## Which share of Cl replaced by H brings KCl (rock salt) to the desired lattice parameter a

At which share of Cl replaced by H does the lattice parameter a of KCl (rock salt) reach 6.1647 Å, within 0.0300 Å? To answer this I ran calculations with PBEsol in VASP. Runs are possible only at the following settings: 0, 25, 50, 75 and 100 %.

The first run, at 50 %, gave 6.0579 Å. Since the value was too low and the direction was not yet known, I made a second run at 0 %, obtaining 6.2486 Å. On a straight line through the two latest runs, the target falls at about 22 %. The run at 25 %, the closest available, gave 6.1676 Å. With this result the target is met within the tolerance, after three runs.